The mean nearest-neighbour distance of Ge5Sn3 (P3m1) should reach 2.597 Å within 0.002 Å. The strain along [0001] under uniaxial stress is varied to find the point. Method: PBE, program: SIESTA. The available settings are -3.6, -2.4, -1.2 and 0 %. No others can be run.

The search starts at 0 %, which gives 2.605 Å.

Current value: too high. Since stretching a crystal usually moves its atoms apart, the search moves toward −2.4 %. The run at −2.4 % gives 2.584 Å.

The last two points on a straight line give about −0.9 % for the target. The run goes to −1.2 %, the nearest option, and gives 2.596 Å.

This is within the tolerance. The search ends here.